ZnTe (zinc blende): which biaxial strain in the (001) plane gives a density of 5.641 g/cm³, to within 0.008 g/cm³? Calculations with Stillinger-Weber in LAMMPS should answer this. The available settings are 0, +1.2, +2.4 and +3.6 %. No runs are possible between or beyond them.

Starting at +3.6 % gives 5.474 g/cm³.

The result is too low, and stretching a crystal usually lowers its density. Moved to +1.2 % accordingly, which gives 5.585 g/cm³.

From a linear estimate the target lies at about 0.0 %. The run at 0 %, as near as is available, gives 5.644 g/cm³.

This is close enough to 5.641 g/cm³, so the search ends here, after three runs.

The runs, tabulated in the order they were performed:

```
strain (%)  density (g/cm³)
3.6                   5.474
1.2                   5.585
0                     5.644
```